At which biaxial strain in the (0001) plane does W2TeSeS2 (P3m1) reach a band gap of 0.87 eV, within 0.01 eV? r2SCAN+D3(BJ) calculations in GPAW answer this. The available settings are -3, -2, -1 and 0 %, and no others.

The run at 0 % comes out at 0.77 eV. Since the first run, at an end setting, already gave a value that is too low, only one side is left. Next: −1 %, giving 0.87 eV. This lies within the tolerance. Done after two runs.